In this exercise, the pressure is varied until the lattice parameter a of TaNbSe5 (Amm2) lies within 0.0010 Å of 5.0048 Å. The lattice parameter a is calculated with PBE in SIESTA. You may choose from 0, 0.5, 1 and 1.5 GPa, and no other settings are possible.

The search begins at 0 GPa, which gives 5.0303 Å.

So far the result is too high, and it is known that pressure usually shortens the lattice parameters. The search therefore continues with 0.5 GPa and obtains 5.0213 Å.

Next, a linear estimate from the last two runs gives about 1.42 GPa, so the run is made at 1.5 GPa. It gives 5.0053 Å.

That is close enough to 5.0048 Å to lie within the tolerance, so the search stops after three runs.